The question is at which biaxial strain in the (001) plane the volume per atom of CoSi2 (fluorite) reaches 12.850 Å³, within 0.008 Å³. This is answered by calculations with SevenNet-l3i5 in SevenNet 0.13.0. It should be kept in mind that calculations are possible at -2, -1, 0, +1 and +2 % and at no other settings.

The initial run was done at 0 % and yields 12.880 Å³. The value so far is too high. Since stretching a crystal usually gives it more volume, the next run uses −1 %, which gives 12.849 Å³. This falls within the tolerance, so the search is complete after two runs.